At which pressure does the change in volume per atom of CuBr (zinc blende) come to -1.9 %, within 0.1 %? We settle this by calculations with PBE+D3 in SIESTA 5.4.2. Calculations are available only at the following settings: 0.5, 1, 1.5 and 2 GPa.

Starting at 1.5 GPa, the result is -2.8 %.

The value is too low, and the direction to move is not yet known, so a second run follows at 1 GPa. It yields -1.9 %. This is close enough to -1.9 % to end the search, which took two runs in total.